At which thickness of a film with (001) faces does the mean nearest-neighbour distance of YP (rock salt) reach 2.778 Å, within 0.001 Å? This section answers the question with PBEsol calculations in Quantum ESPRESSO. Keep in mind that the settings are fixed in advance. Only 5.6, 11.2, 16.8 and 22.4 Å can be used.

At 5.6 Å, the first run gives a value of 2.755 Å. The first run was made at an extreme setting, and the result was below the target. This leaves settings on one side only. We therefore try 11.2 Å next and obtain 2.764 Å.

We are closer now, but not yet there. Going further in the same direction, to 16.8 Å, yields 2.773 Å. The direction is right and the step too small. The next run, at 22.4 Å, gives 2.778 Å. This is within the tolerance, so the search ends after four runs.